Using PBEsol calculations in VASP 6.6.1, one crystal at a time, we look among 11 sheets that contain molybdenum for an in-plane Young's modulus of 114.15 N/m, within 3.00 N/m.

The table below lists, for each candidate, the mean nearest-neighbour distance obtained in earlier calculations.

```json
[
  {"candidate": "W2MoS6", "mean nearest-neighbour distance (Å)": 2.40},
  {"candidate": "WMoS4", "mean nearest-neighbour distance (Å)": 2.39},
  {"candidate": "MoTe2", "mean nearest-neighbour distance (Å)": 2.72},
  {"candidate": "WMoTe4", "mean nearest-neighbour distance (Å)": 2.71},
  {"candidate": "TaMoTe4", "mean nearest-neighbour distance (Å)": 2.73},
  {"candidate": "W2MoTe6", "mean nearest-neighbour distance (Å)": 2.71},
  {"candidate": "W2MoSe6", "mean nearest-neighbour distance (Å)": 2.52},
  {"candidate": "MoO2", "mean nearest-neighbour distance (Å)": 2.02},
  {"candidate": "Mo2SeS3", "mean nearest-neighbour distance (Å)": 2.41},
  {"candidate": "MoSe2", "mean nearest-neighbour distance (Å)": 2.52},
  {"candidate": "NbMoTe4", "mean nearest-neighbour distance (Å)": 2.73}
]
```

Earlier results for sheets that contain molybdenum show that mean nearest-neighbour distance and in-plane Young's modulus mostly move in opposite directions, so that a larger mean nearest-neighbour distance tends to go with a smaller value of in-plane Young's modulus. We use this to guide the choice among the candidates.

We start with TaMoTe4, for which the calculation gives 60.20 N/m. Since the result is too low, we choose MoSe2, whose mean nearest-neighbour distance of 2.52 Å is smaller. The calculation gives 113.26 N/m. This crystal is therefore the one we were looking for.